Here the question is at which biaxial strain in the (001) plane the maximum zone-centre phonon frequency without LO shift of Th2SbN2 (I4/mmm) comes to 599.42 cm⁻¹ (within 2.00 cm⁻¹). Calculations with r2SCAN in the unnamed plane-wave code provide the answer. Runs are available at -3, -2, -1 and 0 % and at no other settings.

A first run at 0 % returns 553.65 cm⁻¹. Because the first run was already at a limit of the range and came out too low, the remaining choices all fall on one side. -1 % was next in line and produced 568.53 cm⁻¹.

A straight line through the last two runs reaches the target at about -3.1 %. The nearest available setting is -3 %, which gives 598.23 cm⁻¹. This meets the target of 599.42 cm⁻¹ within the tolerance, which concludes the search.

We list the complete sequence of runs below, from first to last.

| strain (%) | max. phonon at Γ, no LO shift (cm⁻¹) |
|---|---|
| 0 | 553.65 |
| -1 | 568.53 |
| -3 | 598.23 |